The question here is which of 9 crystals that contain boron has a band gap of 3.2 eV, within 0.2 eV. The band gap was calculated with PBE+D3(BJ) in SIESTA 5.4.2, for one candidate at a time.

Before the search, the mean atomic mass of each candidate was already available. It is listed below.

| candidate | mean atomic mass (u) |
|---|---|
| AlB5N6 (P-62m) | 13.76 |
| Zn6AlGa2BN8 (P1) | 37.87 |
| LiBO2 (I-42d) | 12.44 |
| AlBN2 (P-4m2) | 16.45 |
| BN (zinc blende) | 12.41 |
| Ga3B3Sb4As2 (Cm) | 73.21 |
| GaBP2 (P-4m2) | 35.62 |
| InBSbP (R3m) | 69.59 |
| AlBP2 (P-4m2) | 24.93 |

Among crystals that contain boron, a higher mean atomic mass mostly goes with a smaller band gap, according to earlier results. This guides which candidate to try next.

1. A first calculation for InBSbP gives 0.6 eV.
2. The value lies below the target. A crystal with a lower mean atomic mass is therefore next: Zn6AlGa2BN8, whose mean atomic mass is 37.87 u. It gives 0.9 eV.
3. Too low a value calls for a lower mean atomic mass. The next candidate is AlBN2, at 16.45 u, and it gives 3.1 eV.

With this result, the crystal is identified after three runs.